**Which of the crystals of space group R3m has the wanted minimum optical phonon frequency?**

Using CP2K with LDA, we calculate the minimum optical phonon frequency of 11 crystals of space group R3m one at a time until one comes within 2 cm⁻¹ of 61 cm⁻¹.

The table below summarizes what earlier calculations give for the volume per atom of each candidate.

```
candidate   volume per atom (Å³)
GaAlP2                     20.09
Al3GaBiAs3                 24.28
ScAsTe2Se                  25.24
InBAsP                     18.83
Ca2TeSe                    37.22
CaZnSeS                    25.55
ZnCdTe2                    30.36
ScInGeTe4                  28.19
Al4AsP3                    20.56
Al4Sb3As                   26.84
GaSbTe2Se                  26.74
```

Among crystals of space group R3m, earlier results indicate that the volume per atom and the minimum optical phonon frequency tend to move in opposite directions. This is used to guide the choice.

The first candidate is GaSbTe2Se, with a minimum optical phonon frequency of 35 cm⁻¹. The value falls short, so we move to Al4AsP3, with a smaller volume per atom of 20.56 Å³, and obtain 70 cm⁻¹. Too high, so a larger volume per atom is called for. The next choice is Al3GaBiAs3, at 24.28 Å³, and it yields 36 cm⁻¹. Where does this leave the search? Judging by the results and the rule used to choose candidates, the wanted volume per atom lies between 20.56 Å³ and 24.28 Å³. None of the remaining candidates sits in that window, so the search ends after three runs. The best we found was 70 cm⁻¹ for Al4AsP3.